At what strain along [1-100] under uniaxial stress does the mean nearest-neighbour distance of Co2NiPt (P3m1) reach 2.4509 Å, within 0.0006 Å? We answer this with calculations using PBEsol in VASP 6.6.1. Only the following settings are available for runs: -2.4, -1.6, -0.8 and 0 %.

A first calculation at -1.6 % yields 2.4475 Å. The value so far is too low. Since stretching a crystal usually moves its atoms apart, the next setting should be 0 %. The run at 0 % gives 2.4549 Å. A straight line through the last two runs reaches the target at about -0.86 %. The nearest available setting is -0.8 %, which gives 2.4512 Å. Since this is within the tolerance, the search is finished after three runs.

The table below lists every run described above, in the order in which it was carried out.

```
strain (%)  mean nearest-neighbour distance (Å)
-1.6                                     2.4475
0                                        2.4549
-0.8                                     2.4512
```